For BN (wurtzite), the strain along [11-20] under uniaxial stress giving a minimum direct gap of 8.143 eV within 0.006 eV is located by calculations with LDA in PySCF 2.15.1. Prior to these calculations, the structures were relaxed with PBE. Runs can be performed at -2.4, -1.6, -0.8 and 0 %, and at no other setting.

Run 1 is made at 0 % and gives 8.158 eV. The first run used the extreme setting at one end of the available range, and its value was already too high. Only settings on one side of it could therefore bring the value down, and the next run used -0.8 %, which gave 8.144 eV. This is within the tolerance, and the search was stopped after two runs.